# Finding the right pressure for a target density of SrTiAl2O6 (R32)

Using r2SCAN in GPAW, we search for the pressure that gives SrTiAl2O6 (R32) a density of 4.86 g/cm³, within a tolerance of 0.01 g/cm³. Keep in mind that the runs are limited to 0, 2.5, 5 and 7.5 GPa.

The first run, at 0 GPa, gives 4.67 g/cm³. The current value is too low. From physics, pressure raises the density, so the search moves on to 2.5 GPa. The result is 4.74 g/cm³. A straight line through the last two runs reaches the target at about 6.8 GPa. The nearest available setting is 7.5 GPa, and it gives 4.86 g/cm³. This lands close enough to 4.86 g/cm³, and we stop.

The following table gathers the runs discussed above and keeps the order in which they were run.

```
pressure (GPa)  density (g/cm³)
0                          4.67
2.5                        4.74
7.5                        4.86
```